Which of 11 crystals that contain beryllium has a band gap of 0.60 eV, within 0.10 eV? The band gap is calculated for one candidate at a time with HSE06 in the unnamed plane-wave code. The crystal structures used here were relaxed beforehand with r2SCAN.

Known beforehand is the mean atomic mass of every candidate:

```
candidate          mean atomic mass (u)
SrBeO2 (Cmcm)                      32.2
BeSnPb2Te4 (P2/m)                 131.6
BeCu3S4 (P-43m)                    41.0
BeHg2S3 (Imm2)                     84.4
Be4Te3O (P-43m)                    54.4
Li2BeSnS4 (I-4)                    33.7
BeAu2SnS4 (I-4)                    81.2
BeSnSb2 (I-42d)                    92.8
Be3P2 (Ia-3)                       17.8
Be4S3O (P-43m)                     18.5
Na2BeSnS4 (I-4)                    37.7
```

Among crystals that contain beryllium, those with a higher mean atomic mass mostly have a smaller band gap. Earlier results show this. The search uses it.

1. First comes BeHg2S3, with a band gap of 1.49 eV.
2. The value is too high. So the next pick is BeSnSb2, whose mean atomic mass is higher, at 92.8 u. It gives 0.59 eV.

This crystal matches the target. The search ends after two runs.